At which pressure does the lattice parameter b of LuHfAlO5 (Amm2) reach 3.864 Å, within 0.003 Å? Calculations with optB88-vdW in SIESTA are used to find out. Runs can be done only at 0, 2, 4 and 6 GPa, and at no other settings.

The search opens with a run at 0 GPa. The result is 3.874 Å.

2 GPa comes next, because the value is too high and pressure usually shortens the lattice parameters. This run gives 3.858 Å.

Between 0 GPa and 2 GPa, two adjacent settings, the result passes 3.864 Å, yet neither one lands within tolerance. The nearest is 2 GPa, giving 3.858 Å. A linear estimate places the crossing near 1.3 GPa.